**Finding the biaxial strain in the (0001) plane at which WTeS (P-6m2) reaches a target mean nearest-neighbour distance**

The aim of this numerical experiment is to find the biaxial strain in the (0001) plane at which the mean nearest-neighbour distance of WTeS (P-6m2) reaches 2.5544 Å, within 0.0010 Å, using PET-MAD-S 1.6+D3(BJ) calculations in UPET. Runs are available at -2.4, -1.2, 0, +1.2 and +2.4 % and at no other setting.

At 0 %, the starting point of the search, the result is 2.5700 Å. As the current result is too high and stretching a crystal usually moves its atoms apart, the search continues on the side this indicates, with −1.2 %. That run gives 2.5623 Å. A linear estimate based on the two latest runs puts the target near −2.4 %. Running at −2.4 %, the nearest available setting, we obtain 2.5547 Å. This lies within the tolerance around the target of 2.5544 Å, so the search ends here after three runs.

All calculations made in the course of this search appear in the table below, in the order in which they were run.

```
strain (%)  mean nearest-neighbour distance (Å)
0                                        2.5700
−1.2                                     2.5623
−2.4                                     2.5547
```